At what biaxial strain in the (0001) plane does Ge3Sn (P-3m1) reach a mean nearest-neighbour distance of 2.507 Å, to within 0.001 Å? Calculations with PET-OMAD-S in UPET can settle this. The settings available are 0, +1.5, +3 and +4.5 %. No other values can be run.

Starting at 0 %, the run gives 2.499 Å.

At this point the result is too low. The physics helps here: stretching a crystal usually moves its atoms apart. So +1.5 % is the sensible next step, and it returns 2.507 Å. That is within the tolerance, so the search stops here.